The aim is to find the pressure at which Cd (hcp) attains a mean nearest-neighbour distance of 2.929 Å (tolerance 0.001 Å). Calculations with PBEsol in Quantum ESPRESSO are used to answer this. Results can be obtained at 0, 1, 2 and 3 GPa. Intermediate or additional settings are not available.

At 0 GPa, the initial calculation yields 2.940 Å. At this stage the result is too high. It is known that pressure usually brings the atoms closer together. The search therefore moves to 2 GPa, where the value is 2.921 Å. On a linear estimate from the last two runs, about 1.2 GPa is required. The run at 1 GPa, closest to this, gives 2.929 Å. With this result inside the tolerance, the search stops.